# A wanted mean nearest-neighbour distance among crystals of two elements

We calculate the mean nearest-neighbour distance of 14 crystals of two elements one after another, with SevenNet-l3i5 in SevenNet, until one lands within 0.0200 Å of 2.7775 Å.

Already known for each candidate is the mean atomic mass, listed here:

| candidate | mean atomic mass (u) |
|---|---|
| ZnPb3 (P6_3/mmc) | 172 |
| Nb2W3 (R-3m) | 147 |
| Al3Ag (C2/m) | 47 |
| RuAs (Pnma) | 88 |
| Ge7Pb (Pmm2) | 89 |
| Al3W (I4/mmm) | 66 |
| ZnAu3 (Cu3Au type) | 164 |
| GaS (Pnnm) | 51 |
| LaIr2 (cubic Laves) | 174 |
| SiGe (wurtzite) | 50 |
| Cr3Pt (P6_3/mmc) | 88 |
| Co3O4 (Fd-3m) | 34 |
| WMo3 (Immm) | 118 |
| HfB (rock salt) | 95 |

Earlier results on crystals of two elements guide the selection. Where the mean atomic mass is higher, the mean nearest-neighbour distance is mostly larger as well.

The candidate Ge7Pb goes first and gives 2.5305 Å. That is too low, so the next candidate has a higher mean atomic mass: WMo3, at 118 u. It gives 2.7490 Å. The result stays under the target. The next candidate, Nb2W3, has a higher mean atomic mass (147 u) and gives 2.7748 Å. The value falls within the tolerance, which makes this the crystal the search looks for.